The task: find among 9 point defects in crystals that contain selenium one whose change in volume per atom is -1.052 %, within 0.100 %. I worked through the candidates one at a time with MACE-MPA-0+D3(BJ) in MACE 0.3.16.

Here is the distance to the site's neighbours of each candidate, as found in earlier calculations.

| candidate | crystal structure | defect | mean distance to neighbours (Å) |
|---|---|---|---|
| In2SeS | P3m1 | Al-doped, cell of 32 atoms | 2.51 |
| Ti2Sn2SeS7 | P3m1 | Al-doped, cell of 36 atoms | 2.43 |
| W2SeS3 | P3m1 | V-doped, +1% biaxial strain in the (0001) plane, cell of 24 atoms | 2.38 |
| Cd8Te3Se5 | Cm | Br-doped, cell of 32 atoms | 2.93 |
| Mo2TeSe3 | P3m1 | Br-doped, cell of 24 atoms | 2.66 |
| ZrHf2SeS5 | P3m1 | 12.5% V | 2.48 |
| W3MoSe8 | P-6m2 | S-doped, cell of 36 atoms | 2.43 |
| W2Mo2Se3S5 | Cm | In-doped, cell of 24 atoms | 2.60 |
| Mo2TeSe2S | P3m1 | Bi-doped, cell of 24 atoms | 2.92 |

Earlier results for point defects in crystals that contain selenium show that those with a larger distance to the site's neighbours mostly have a larger change in volume per atom, and I used this to guide my choice.

The search opens with Al-doped Ti2Sn2SeS7, whose change in volume per atom turns out to be -1.927 %. Falling short of the target, I turned to a crystal with a larger distance to the site's neighbours, Al-doped In2SeS at 2.51 Å. It gives -1.103 %. That meets the target of -1.052 %, so this crystal is the one.